Sought: a crystal among 8 crystals with the zinc-blende structure whose lattice parameter a is 5.585 Å, within 0.040 Å. The lattice parameter a is obtained with PBEsol+D3(BJ)+ATM in GPAW, for one candidate at a time. The mean atomic mass of each candidate is already known and is listed below.

```
candidate,mean atomic mass (u)
BAs,42.87
GaN,41.87
HfN,96.25
ZnSe,72.18
CuI,95.22
ZnS,48.72
CrN,33.00
BP,20.89
```

In the earlier results for crystals with the zinc-blende structure, the lattice parameter a was mostly larger for crystals whose mean atomic mass is higher. This trend guided the order in which candidates were examined.

The calculation for the first candidate, BAs, yields 4.742 Å. A crystal with a higher mean atomic mass is required, as the last value is too low. CuI, whose mean atomic mass is 95.22 u, yields 5.906 Å. The straight line through the two latest results indicates a mean atomic mass of about 80.78 u. Among those left, ZnSe, at 72.18 u, is nearest. It yields 5.584 Å. The target of 5.585 Å is matched within the tolerance by this crystal, and the search was closed after three runs.